# AlB3N4 (C2/m): in-plane stress as a function of biaxial strain in the (001) plane

This entry seeks the biaxial strain in the (001) plane at which AlB3N4 (C2/m) has an in-plane stress of -3.873 GPa. A deviation of 0.700 GPa is accepted. The runs use r2SCAN+rVV10 in the unnamed code. Each run must use one of the settings -1, -0.5, +0.5 and +1 %.

The first run, at +1 %, gives 6.466 GPa. The value so far is too high. It is known that more stretching needs more tensile stress. The next setting is chosen on the side this points to. That setting is -0.5 %. It gives -3.425 GPa. The tolerance is met. The search is complete after two runs.